At which share of Se replaced by Te does the density of PdSbSe (P2_13) reach 8.39 g/cm³, within 0.02 g/cm³? This is answered here by calculations with PBEsol in VASP. For reference, the available settings are 0, 25, 50, 75 and 100 %, and no others.

Starting at 0 %, the calculation gives 8.11 g/cm³. Since the first run already used the outermost setting and fell short, only one side of the range is left to try. With 25 %, the value comes out at 8.20 g/cm³. The last two points define a straight line that meets the target at about 78 %. At 75 %, the closest available setting, the value is 8.39 g/cm³. The value is now close enough to 8.39 g/cm³, and the search ends after three runs.